**Tuning the pressure to reach a chosen density in ZrTiGe2 (Pmmn)**

The goal is a density of 7.3 g/cm³ for ZrTiGe2 (Pmmn), within 0.1 g/cm³. We look for the pressure that gives it. The runs use PBEsol in SIESTA 5.4.2. The catch is that runs exist for 0, 3, 6 and 9 GPa and for nothing in between.

At 6 GPa, the first run gives 7.1 g/cm³.

The value came out too low. What we know is that pressure raises the density. So 9 GPa is the sensible next step. It gives 7.3 g/cm³. This is close enough to 7.3 g/cm³. We are done, after two runs.